The question is which of 12 crystals of four elements has a mean nearest-neighbour distance of 2.62 Å, within 0.02 Å. The mean nearest-neighbour distance is calculated with PBE+D3(BJ) in GPAW, one candidate after the other. Each candidate's mean atomic mass is already known. It is listed below.

```
candidate    structure  mean atomic mass (u)
GaIn3Te2Se2       P3m1                103.42
Al2Ga5InTe8       P3m1                 96.14
Hf2VSe3S3         P3m1                 82.33
TaBiH2S6            R3                 58.43
YBiSe2S            R3m                 97.58
Bi3SbTe5Se          Cm                146.57
VBi2SbI2         P-6m2                140.74
ZrMoTe2Se2          Cm                100.05
HfSnSe2S2         P3m1                 86.54
W2Mo2Te3Se5       P3m1                111.44
ZrHfBr3Cl3        P31m                 76.97
In8Te2Se3S3       P3m1                 94.18
```

For crystals of four elements, earlier results link the two properties. Those with a higher mean atomic mass mostly have a larger mean nearest-neighbour distance. The next candidate is chosen on this basis. The first candidate is ZrHfBr3Cl3. Its mean nearest-neighbour distance comes out as 2.58 Å. Too low. We pick a candidate with a higher mean atomic mass, Hf2VSe3S3 (82.33 u). The result is 2.54 Å. Hf2VSe3S3 goes the wrong way. The mean atomic mass alone does not decide the result. We continue. The next candidate is HfSnSe2S2, selected for its higher mean atomic mass of 86.54 u, since the previous value was too low. Its result is 2.61 Å. This crystal meets the target of 2.62 Å. The search ends here.